### Screening crystals of space group Fm-3m for a target effective electron mass

Using PBE in CP2K, the effective electron mass is calculated for candidates from 12 crystals of space group Fm-3m in turn until one lies within 0.01 mₑ of 0.25 mₑ. The calculations use geometries relaxed earlier with r2SCAN.

The minimum direct gap of each candidate is known from earlier calculations and is listed below.

```
candidate  minimum direct gap (eV)
Ba2MgTeO6                    2.060
Ba2ZrPbO6                    2.363
HfTiGe2O6                    1.749
Sr2ZrPbO6                    2.764
Ba2TiSnO6                    2.864
Ba2HfTiO6                    2.374
Sr2TiPbO6                    1.977
Rb2KInF6                     5.584
Sr2HfPbO6                    2.653
Mg2ZrHfO6                    0.730
Cs2InAgF6                    2.103
Ba2ZrHfO6                    3.320
```

Among crystals of space group Fm-3m, a larger minimum direct gap has mostly gone with a larger effective electron mass in earlier results. The choice of candidates follows this trend.

The first calculation, for Sr2TiPbO6, yields an effective electron mass of 0.37 mₑ. Since the value is above the target, a crystal with a smaller minimum direct gap is chosen next. This is Mg2ZrHfO6 (0.730 eV), which gives 0.24 mₑ. The value falls inside the tolerance. This is the crystal the search was for.